A wanted lattice parameter c for SrAlSiH (P3m1): finding the right share of Al replaced by Ga

The task is to find the share of Al replaced by Ga at which SrAlSiH (P3m1) has a lattice parameter c of 4.848 Å, within 0.002 Å. For this, calculations are made with PBEsol in VASP. It should be kept in mind that runs are possible at 0, 25, 50, 75 and 100 % and at no other settings.

To begin with, a calculation is made at 0 %. It gives 4.802 Å. The first run was made at an end of the range, and the value obtained was too low. Only the settings on one side therefore remain, so 25 % is tried next. It gives 4.812 Å. The last step went in the right direction but not far enough. The next run is therefore made further on, at 50 %, and gives 4.822 Å. The value has moved towards the target, but not far enough. So the setting is moved further in the same direction, to 75 %, where 4.834 Å is obtained. The direction of the last step was correct, but a larger change is needed. The calculation is therefore repeated at 100 %, and 4.848 Å is found. The required accuracy has been reached, and the search is finished with five runs.